## A target effective hole mass among crystals that contain bismuth

We search 11 crystals that contain bismuth for an effective hole mass of 1.297 mₑ, within 0.050 mₑ. Candidates are calculated one by one with PBE in VASP. Each candidate's band gap, taken from earlier calculations:

```
candidate       structure  band gap (eV)
RbTlBi2O4              C2           1.96
LaLu2BiO6              Pm           3.11
YSc2BiO6            P-3m1           1.46
CsRb3Pd2Bi2As2       Amm2           0.45
Y2Mg3Bi4            P-43m           0.80
Au2BiSbS4              Cc           1.26
BiSbSe3            Pmc2_1           0.75
Bi2Te3               Pnma           0.58
ScBiTeO2             I4mm           0.59
K2AgBi               Cmcm           0.70
SrCuBiSe3            Cmcm           1.13
```

For crystals that contain bismuth, earlier results show that a larger band gap mostly goes with a larger effective hole mass. This guides the choice.

First comes RbTlBi2O4, with a result of 1.606 mₑ. The result exceeds the target, so a smaller band gap is needed. YSc2BiO6 has 1.46 eV and gives 1.653 mₑ. The result for YSc2BiO6 went the wrong way. The band gap does not fully control the result. The search continues. Since the value is too high, the next candidate has a smaller band gap. That is SrCuBiSe3, with 1.13 eV. Its result is 1.323 mₑ. That matches the target of 1.297 mₑ. The search ends here.